We look among 12 crystals of space group Amm2 for one with a maximum zone-centre phonon frequency without LO shift of 373.64 cm⁻¹, within 20.00 cm⁻¹. The candidates are calculated one after the other with PET-OMat-S, using UPET. As a guide, the table below shows the mean atomic mass of each candidate, known beforehand.

| candidate | mean atomic mass (u) |
|---|---|
| VW2CN2 | 76 |
| Co7Cu3 | 60 |
| MnWB2 | 65 |
| HfCo2WO8 | 51 |
| Sr2Zr2Bi3Cl3 | 109 |
| VWSi4 | 58 |
| TiMn5Sn2 | 70 |
| NiCuBC | 36 |
| Ti3Mn3InAs | 62 |
| ZrTiCr2Fe2 | 59 |
| TaNb2CN2 | 68 |
| CrCoB2 | 33 |

Among crystals of space group Amm2, a higher mean atomic mass has mostly gone together with a lower maximum zone-centre phonon frequency without LO shift in earlier results, and this is used to choose among the candidates.

1. Starting with CrCoB2, we obtain a maximum zone-centre phonon frequency without LO shift of 759.48 cm⁻¹.
2. The result is above the target. We therefore move to a higher mean atomic mass and take ZrTiCr2Fe2 (59 u), which gives 346.43 cm⁻¹.
3. From the last two results, a straight line suggests a mean atomic mass of about 57 u. The remaining candidate closest to this is VWSi4 (58 u), giving 387.60 cm⁻¹.

This crystal is therefore the one we were looking for, and no further candidates need checking.